The aim is to identify the biaxial strain in the (110) plane for which HfIn3N4 (Pm-3m) exhibits a mean nearest-neighbour distance of 2.3472 Å within 0.0008 Å. The calculations employ MACE-MPA-0 as implemented in MACE 0.3.16. The available runs are restricted to settings of -0.8, 0, +0.8 and +1.6 %.

An initial calculation at 0 % yields 2.3457 Å.

The value obtained so far is too low. Since stretching a crystal usually moves its atoms apart, the next run used +0.8 %, which gave 2.3476 Å.

The value thus meets the target of 2.3472 Å within the stated tolerance, and the search ends here after two runs.